Let us find, among 10 crystals that contain nitrogen, one whose effective hole mass is 0.25 mₑ within 0.05 mₑ. We calculate the candidates one by one with r2SCAN+D3(BJ) in the unnamed plane-wave code. A relaxation with r2SCAN provided the crystal structures for these calculations. For each candidate, the band gap is known from earlier calculations and is shown in the table.

| candidate | structure | band gap (eV) |
|---|---|---|
| TiGeN2O | Cc | 2.97 |
| AlGa3P2N2 | Cm | 0.72 |
| La3Ge2N3O4 | I-4m2 | 0.93 |
| Al6As3P2N | Cm | 0.74 |
| Sc3AlGa2N6 | Cm | 2.63 |
| La3Ti2N3O4 | I-4m2 | 1.39 |
| Na3V6N11 | P4bm | 1.02 |
| Al4Ga2As3P2N | Cm | 0.36 |
| YSc5In2N8 | R3m | 1.01 |
| La3Si2N3O4 | I-4m2 | 1.44 |

To choose the next candidate, we use a trend from earlier results for crystals that contain nitrogen: where the band gap is larger, the effective hole mass is mostly larger too.

We start with Na3V6N11, which gives 1.67 mₑ.

That's above the target. Next is Al4Ga2As3P2N, whose band gap is smaller at 0.36 eV, and it gives 0.28 mₑ.

So this crystal is the one we were looking for.